The target is a volume per atom of 23.45 Å³ for AlAs (zinc blende), within 0.03 Å³. The setting to vary is the biaxial strain in the (001) plane. Each run uses r2SCAN in GPAW. The choice of setting is limited to 0, +0.75, +1.5 and +2.25 %.

First run: +0.75 %. Result: 23.12 Å³.

At this point the value is too low. The next setting follows from a known fact: stretching a crystal usually gives it more volume. So we take +1.5 %. This gives 23.29 Å³.

A straight line through the last two runs reaches the target at about +2.21 %. The nearest available setting is +2.25 %. It gives 23.46 Å³.

That is close enough. The search took three runs.